ZrHfGe2O8 (Pmmm): locating a target density as a function of biaxial strain in the (001) plane

For ZrHfGe2O8 (Pmmm), the biaxial strain in the (001) plane yielding a density of 6.62 g/cm³ to within 0.02 g/cm³ is sought. PET-OMAD-S+D3(BJ) calculations with UPET 0.3.1 are used for this purpose. Only the settings -1, 0, +1 and +2 % were accessible to the calculations.

At 0 %, a value of 6.84 g/cm³ is obtained. The value obtained so far was too high. Since stretching a crystal usually lowers its density, the search was moved to +2 %, where 6.62 g/cm³ was obtained. This result is within the tolerance, so the search was concluded.